For ZrTi2CN2 (P3m1), the question is what strain along [1-100] under uniaxial stress gives a transverse strain of 0.249 %, within 0.040 %. Runs at different settings were calculated in VASP with r2SCAN. Only a fixed set of settings is available for the runs, namely -2, -1, +1 and +2 %.

The search starts at +2 %, where the result is −0.431 %. At this stage the value is too low. Since a crystal that is stretched in one direction usually shrinks across it, the search moved to +1 %, and the calculation there gave −0.219 %.

Drawing a straight line through the last two results puts the target at about −1.2 %. The closest available setting is −1 %, and there the value is 0.225 %. This meets the target of 0.249 % within the tolerance, and the search ends.